This search looks for the biaxial strain in its plane that gives PtSnSe4 (single layer) an ionisation energy of 5.454 eV. The tolerance is 0.010 eV. Each run uses PBEsol in GPAW 26.7.0. The search is limited to -1.2, 0, +1.2 and +2.4 %. Runs cannot be made at any other setting.

The first run is at +2.4 %. It gives 5.622 eV. The first run used the setting at one end of the range. Its value was too high. Only settings on one side remain. The next run uses 0 %. It gives 5.452 eV. The result meets the target of 5.454 eV within the tolerance. The search stops after two runs.